# YCl3 (single layer): choosing the biaxial strain in its plane to reach a given mean nearest-neighbour distance

I searched for the biaxial strain in its plane at which the calculated mean nearest-neighbour distance of YCl3 (single layer) equals 2.6477 Å within 0.0008 Å. All runs used PBE in GPAW. Only a fixed set of settings could be run, namely -1.5, -0.75, 0, +0.75 and +1.5 %.

I began at 0 %, which gave 2.6518 Å.

The last result was too high, and because stretching a crystal usually moves its atoms apart, the following run used -0.75 %. It returned 2.6477 Å. This is within the tolerance, so the search ended there after two runs.